Target: a transverse speed of sound of 1.739 km/s, with a tolerance of 0.050 km/s, from a pool of 8 crystals that contain aluminium. We calculate candidates one by one with N12 in VASP. The table shows the volume per atom of every candidate, taken from earlier calculations.

```
candidate,volume per atom (Å³)
LiAlCd2Se4 (I-42m),25.565
Al3BiAs2 (Imm2),25.068
AlAuTe2 (I-42d),29.501
Al3SbAs2 (Imm2),24.241
Al3As2P (Imm2),21.378
AlAgSiS4 (I-4),21.539
AlCd2AgSe4 (I-42m),26.299
AlCd2AuSe4 (I-42m),26.125
```

Earlier results for crystals that contain aluminium show that those with a larger volume per atom mostly have a lower transverse speed of sound. We use this to choose the next candidate.

Starting with Al3As2P, we get 3.660 km/s. Since that is too high, we choose AlCd2AgSe4, with a larger volume per atom of 26.299 Å³, and obtain 1.832 km/s. That is too high, so the next pick has a larger volume per atom: AlAuTe2, at 29.501 Å³. It gives 1.757 km/s. So this crystal is the one we were looking for.